# Adjusting biaxial strain in the (10-10) plane to reach a target minimum direct gap in BaO (NiAs type)

Target: a minimum direct gap of 2.824 eV for BaO (NiAs type), within 0.008 eV. Setting varied: biaxial strain in the (10-10) plane. Method: r2SCAN+D4 in VASP. Only the settings -3, -2, -1 and 0 % can be used here, so any value in between has to be judged from these runs.

The first run, at 0 %, gives 2.920 eV. Starting from an extreme setting, the first result was too high. Settings on that side are exhausted by definition, so we move inward to -1 %. The result there is 2.887 eV. From a linear estimate through the last two points, the target should be reached at roughly -2.9 %. Running at the nearest setting, -3 %, gives 2.808 eV. With the target bracketed by -3 % and -1 %, we choose -2 % in between. This gives 2.850 eV. The search ends without a match. Settings -3 % and -2 % are adjacent and bracket the target of 2.824 eV, yet both miss the tolerance. Of the two, -3 % comes closest with 2.808 eV. Interpolating linearly between them puts the target at roughly -2.6 %.